At what pressure does the density of LaScAl2O6 (Imm2) reach 5.34 g/cm³, within 0.01 g/cm³? We answer this with calculations using MACE-MPA-0 in MACE. Only the following settings are available for runs: 0, 1.5, 3 and 4.5 GPa.

Starting at 0 GPa, we find 5.26 g/cm³. Here pressure raises the density. With the value so far too low, that places the next run at 1.5 GPa, and the result there is 5.30 g/cm³. The linear estimate from the last two runs is about 3.0 GPa. The nearest setting we can use is 3 GPa, and it yields 5.34 g/cm³. Since this is within the tolerance, the search is finished after three runs.